Setting the minimum direct gap of SrO (rock salt) by variation of thickness of a film with (001) faces

At which thickness of a film with (001) faces does the minimum direct gap of SrO (rock salt) reach 2.568 eV, within 0.006 eV? This is determined by calculations with PBEsol in ABINIT. Relaxation of the structures had been done with PBE in advance. Only the settings 7.8, 10.4, 13 and 15.6 Å are available for calculation.

A first run at 10.4 Å gives 2.501 eV. This is too low. The direction is not known from one run, so a second run is made at 15.6 Å. It gives 2.569 eV. This is within the tolerance, and the search ends.